We searched for the isotropic strain at which the shortest interatomic distance of HgSe (zinc blende) equals 2.693 Å to within 0.006 Å. All runs used PBEsol as implemented in the unnamed code. The calculations are limited to -3, -2.5, -2, -1.5, -1, -0.5, 0, +0.5, +1.5, +2, +2.5 and +3 %.

We started at -3 % and obtained 2.576 Å. So far the result is too low. It is known that stretching the lattice lengthens the bonds. The search therefore moves to -2 %. There the value is 2.602 Å. From the last two runs, a linear estimate puts the target at about +1.50 %. The run at the nearest setting, +1.5 %, yielded 2.695 Å. This lies within the tolerance of the target value. No further runs are needed.

All runs are collected in the following table in chronological order.

| strain (%) | shortest distance (Å) |
|---|---|
| -3 | 2.576 |
| -2 | 2.602 |
| 1.5 | 2.695 |